We want to find the strain along [100] under uniaxial stress at which Zn2SeS (Cm) has a uniaxial stress of 0.872 GPa, give or take 0.090 GPa. To do so, we run calculations with r2SCAN in VASP 6.6.1. It helps to keep in mind that the calculations cover just -1, -0.5, +0.5 and +1 %, and nothing beyond these settings.

The search opens at -0.5 %, with a result of -0.451 GPa. It is known that more stretching needs more tensile stress. Because the result obtained so far is too low, the next run uses +0.5 %, and it yields 0.445 GPa. If the result changed in a straight line, the target would lie at about +0.98 %. The run at +1 %, the nearest available setting, gives 0.894 GPa. That result lies within the tolerance, and the search ends here, after three runs.